## Which of the crystals that contain gold meets a target mean nearest-neighbour distance

Among 11 crystals that contain gold, one with a mean nearest-neighbour distance of 3.058 Å within 0.030 Å is the goal. We compute the mean nearest-neighbour distance candidate by candidate with PBE in VASP 6.6.1. Each candidate's mean atomic mass is known in advance, as the following table shows.

```
candidate,mean atomic mass (u)
Rb3AuO2 (R-3c),80.9
CoAu2Sn (P-6m2),142.9
Sr2Au3Sb3O8 (R32),78.7
ZrAu4 (Pnma),175.8
HfGaAu (P-6m2),148.4
LaAuO2 (P6_3/mmc),92.0
Au4GePbP4 (Amm2),119.2
MgAu3 (Cmmm),153.8
TlAuBi2 (P4/mmm),204.8
NiAuSn2 (P-6m2),123.3
CoAuGe2 (Pmn2_1),100.3
```

Among crystals that contain gold, a higher mean atomic mass mostly goes with a larger mean nearest-neighbour distance, as earlier results show. The search uses this to pick candidates.

1. For the first candidate, Rb3AuO2, the calculation gives 2.459 Å.
2. Since the value is too low, the search moves to HfGaAu, whose mean atomic mass is higher at 148.4 u. Its result is 2.715 Å.
3. To raise the result, the next candidate is ZrAu4, whose mean atomic mass of 175.8 u is higher. It gives 2.872 Å.
4. That is too low, so the next candidate has a higher mean atomic mass: TlAuBi2, at 204.8 u. It gives 3.383 Å.

No untried candidate has a mean atomic mass between 175.8 u and 204.8 u, the range in which the results so far and the guiding rule place the wanted crystal. The search therefore ends here, after four runs. It comes closest to the target of 3.058 Å with ZrAu4, at 2.872 Å.